## A search over the strain along [001] under uniaxial stress for a chosen mean nearest-neighbour distance of SrCu2O2 (I4_1/amd)

At which strain along [001] under uniaxial stress does the mean nearest-neighbour distance of SrCu2O2 (I4_1/amd) reach 1.965 Å, within 0.002 Å? We answer this with a series of r2SCAN calculations in the unnamed plane-wave code. Runs were possible at -2, -1, 0, +1 and +2 % and at no other settings, which limits the question to these points.

We begin at −1 %, which yields 1.948 Å. The value so far was too low. Because stretching a crystal usually moves its atoms apart, the next run used 0 %, which gave 1.956 Å.

A straight line through the last two runs reaches the target at about +1.1 %. The nearest available setting is +1 %, which gives 1.964 Å. The value is therefore acceptable, and the search concludes after three runs in total.